Search over pressure for Re3B (Cmcm). Goal: density 19.17 g/cm³ ± 0.02 g/cm³. Each run uses PBE in VASP. The available settings are limited to 0, 3, 6 and 9 GPa.

The first run, at 0 GPa, gives 18.86 g/cm³.

The result so far is too low, and pressure raises the density. This points to 3 GPa, which gives 19.01 g/cm³.

By a linear estimate the target lies at about 6.2 GPa. The next run is at the nearest available setting, 6 GPa: 19.16 g/cm³.

The target was 19.17 g/cm³. This result is within tolerance, and the search stops here.